We look for the biaxial strain in the (0001) plane that brings the mean nearest-neighbour distance of GdAgGe (P-62m) to 2.8482 Å. A deviation of 0.0030 Å is allowed. The method is PET-OMat-S, in UPET 0.3.1. The choice of setting is limited to -0.8, 0, +0.8 and +1.6 %.

We begin at 0 % and get 2.8560 Å. So far the value is too high. Since stretching a crystal usually moves its atoms apart, we move to -0.8 %. The result is 2.8433 Å. Settings -0.8 % and 0 % are neighbours. The target 2.8482 Å lies between their results. Neither result is close enough. -0.8 % comes closest, with 2.8433 Å. On a straight line between the two, the target is reached at about -0.49 %.